At which shear strain between [1-100] and [0001] does B (R-3m) attain a band gap of 1.192 eV, within a tolerance of 0.007 eV? Calculations with PBEsol in VASP 6.6.1 are used to answer this. The set of admissible settings is restricted to 0, +1.2, +2.4 and +3.6 %.

An initial calculation at 0 % yields 1.326 eV. With the first run placed at the limit of the range and its value above the target, the choice of direction is fixed. The workflow proceeds to +2.4 %, for which the result is 1.256 eV. Fitting a straight line to the two most recent runs gives an estimate of about +4.6 %. The nearest setting that can be used is +3.6 %, where the result is 1.193 eV. As this lies within the tolerance, the search terminates here.